We sought the share of N replaced by As at which the density of AlN (rock salt) reached 4.675 g/cm³ to within 0.030 g/cm³, using r2SCAN calculations in VASP 6.6.1. Only the settings 0, 25, 50, 75 and 100 % were accessible to the calculations.

A first run at 50 % gave 4.390 g/cm³.
The result fell short of the target. To find the direction, a second run followed at 25 %, which gave 4.285 g/cm³.
The last step went the wrong way, so the next run was at 75 %, on the other side. It gave 4.513 g/cm³.
The change was in the right direction but too small, so we went on to 100 %, which gave 4.661 g/cm³.
At 100 %, with 4.661 g/cm³, the target of 4.675 g/cm³ was met. The search took four runs.